Target: a volume per atom of 24.13 Å³ for Sc2TeSe2 (R3m), within 0.03 Å³. I vary the biaxial strain in the (0001) plane and calculate with PBE+D3(BJ), using VASP. I can only run the calculation at -1.5, -1, -0.5 and 0 %.

At 0 % the result is 24.66 Å³.

So far the result is too high. I know that stretching a crystal usually gives it more volume. That points to -1 %, and there I got 24.30 Å³.

A straight line through the last two runs reaches the target at about -1.47 %. The nearest setting available is -1.5 %, which gives 24.12 Å³.

This result is within the tolerance, so no further runs are needed.